Search over strain along [001] under uniaxial stress for a wanted mean nearest-neighbour distance of V4CN3 (Pm-3m)

Using VASP with PBEsol, the search determines the strain along [001] under uniaxial stress at which the mean nearest-neighbour distance of V4CN3 (Pm-3m) equals 2.017 Å, within a tolerance of 0.004 Å. The available settings are -3.6, -2.4, -1.2 and 0 %, and runs at any other setting are not possible.

At -3.6 %, the starting point, the result is 1.969 Å. It is known that stretching a crystal usually moves its atoms apart. With the value so far too low, the workflow continues on the side this indicates and calculates -1.2 %, which yields 2.018 Å. The result is within the tolerance, so the workflow accepts it and stops the search. The runs, when interpolated, put the setting for exactly 2.017 Å at roughly -1.25 %.